# Search among crystals that contain sulfur for a given band gap

Out of 11 crystals that contain sulfur, I want one whose band gap comes to 0.29 eV within 0.03 eV. The calculations use PBEsol+SOC in GPAW, and I do them for one candidate at a time. Structural relaxation was done separately, with PBE+D3(BJ), before the calculations reported here. The mean atomic mass of each candidate is known in advance, as listed here.

```
candidate,structure,mean atomic mass (u)
Zr4TeSe6S,P3m1,83.2
SnS2,P6_3mc,60.9
MoS2,P6_3/mmc,53.4
NbWS4,Cm,67.5
WSeS,R3m,98.3
WMoS4,P-6m2,68.0
HfSeS,P3m1,96.5
MoSeS,R3m,69.0
ReSeS,R3m,99.1
Hf4TeSe6S,P3m1,112.3
WSeS,P-3m1,98.3
```

Earlier results for crystals that contain sulfur show that those with a higher mean atomic mass mostly have a smaller band gap. This relation guides the choice among the candidates.

The first calculation, for SnS2, gives a band gap of 0.97 eV. Since the result is above the target, I picked a crystal with a higher mean atomic mass: HfSeS, at 96.5 u. It gives 0.29 eV. The result meets the target value 0.29 eV, so this is the crystal I was looking for.